Calculations with LDA in VASP 6.6.1 are used to find out at which biaxial strain in the (0001) plane the in-plane stress of ZrHfN2 (P-6m2) equals 7.8 GPa, within 1.0 GPa. Only the following settings are available for runs: -1.6, -0.8, +0.8 and +1.6 %.

The first run, at +0.8 %, gives 5.1 GPa. At this stage the value is too low. Physics helps with the next step: more stretching needs more tensile stress. We therefore choose +1.6 %, which gives 9.9 GPa. No setting meets the target of 7.8 GPa. Its value lies between the results for the neighbouring settings +0.8 % and +1.6 %, but both miss the tolerance. The nearer one is +1.6 %, which gives 9.9 GPa. Interpolating linearly between them, the target would be reached at about +1.25 %.